Among 10 crystals of space group P4/mmm, the search looks for one whose linear thermal expansion coefficient at 300 K comes to 14 ×10⁻⁶/K, give or take 1 ×10⁻⁶/K, calculating candidates one by one with PBEsol in Quantum ESPRESSO 7.5. Each candidate's shear modulus has been calculated before, and those values are collected below.

| candidate | shear modulus (GPa) |
|---|---|
| CsRbBr2 | 6.16 |
| NbAlRu2 | 118.90 |
| ZrInN2 | 81.61 |
| CsRbF2 | 12.09 |
| AlCuPt2 | 95.05 |
| Ba2SeS | 24.33 |
| LaY | 20.73 |
| CsRbCl2 | 7.32 |
| TiAlN2 | 194.00 |
| AlPt5P | 84.67 |

Among crystals of space group P4/mmm, the shear modulus and the linear thermal expansion coefficient at 300 K tend to move in opposite directions in earlier results, so a higher shear modulus points to a smaller linear thermal expansion coefficient at 300 K. This helps decide where to look.

For ZrInN2, the first crystal tried, the result is 10 ×10⁻⁶/K. The value lies below the target. A lower shear modulus is needed, and Ba2SeS, with 24.33 GPa, gives 14 ×10⁻⁶/K. This is within the tolerance of the target value, so this crystal is the answer.